# Finding the thickness of a film with (100) faces that gives MgMnGe (P4/nmm) a chosen surface energy

In this example we search for a value of the thickness of a film with (100) faces. At that value, the surface energy of MgMnGe (P4/nmm) should be 1.214 J/m², give or take 0.005 J/m². We use PBE in VASP for every run. Keep in mind that only a few settings are available. They are 3.9, 5.8, 7.8 and 9.7 Å.

First we try 7.8 Å. We obtain 1.288 J/m². This value is too high. One run does not tell us which way to go. So we make a second run at 9.7 Å, which gives 1.308 J/m².

The result moved in the wrong direction. The next run is on the other side, at 5.8 Å. It gives 1.270 J/m². The direction was correct, but the step was too small. So we try 3.9 Å. The result is 1.216 J/m². This is within the tolerance. So the search stops here.